We have 15 crystals that contain tantalum. We want one whose Debye temperature is 250.4 K, give or take 20.0 K. The Debye temperature comes from PBEsol calculations in Quantum ESPRESSO, one crystal after another.

The table lists the volume per atom for each candidate. These values come from earlier calculations.

| candidate | volume per atom (Å³) |
|---|---|
| Ta2NbN3 (P-6m2) | 10.6 |
| TaNb7 (I4/mmm) | 17.5 |
| Ta3Au (Pm-3n) | 17.3 |
| TiTaAl2 (P4/mmm) | 16.1 |
| TaAl6W (Cmmm) | 15.2 |
| LiTaO2 (P6_3/mmc) | 9.4 |
| TaRh2Ir (P4/mmm) | 14.4 |
| TaRuP (half-Heusler) | 16.2 |
| TaNbN2 (Imm2) | 10.6 |
| LiTaO3 (P6_322) | 9.8 |
| TaMo2 (CdI2 type) | 16.0 |
| Ta3VC4 (Cmmm) | 10.5 |
| Ti2TaB6 (R-3m) | 8.6 |
| TaSiAs (P4/nmm) | 15.8 |
| TiTa2CN2 (P-6m2) | 10.5 |

We use a trend from earlier results. In crystals that contain tantalum, the Debye temperature is mostly lower when the volume per atom is larger.

We calculate Ti2TaB6 first. It gives 952.8 K. Above the target. Next candidate: TaNb7, with a larger volume per atom of 17.5 Å³. Result: 246.3 K. So this is the crystal we were looking for.